This section determines the biaxial strain in the (0001) plane at which the density of Zr3Hf2TaN6 (P3m1) reaches 11.6 g/cm³, within 0.1 g/cm³. The answer is obtained from AM05 calculations in SIESTA. The available runs are restricted to the settings -4.5, -3, -1.5 and 0 %.

A first calculation at 0 % gives 10.8 g/cm³.
As the current value is too low and stretching a crystal usually lowers its density, the search moves to -1.5 %. The result there is 11.1 g/cm³.
A linear estimate from the last two runs places the target near -4.0 %. The closest setting available, -4.5 %, yields 11.6 g/cm³.
With this result the target of 11.6 g/cm³ is met within the tolerance, and the search ends.

For reference, the complete sequence of runs is tabulated below.

| strain (%) | density (g/cm³) |
|---|---|
| 0 | 10.8 |
| -1.5 | 11.1 |
| -4.5 | 11.6 |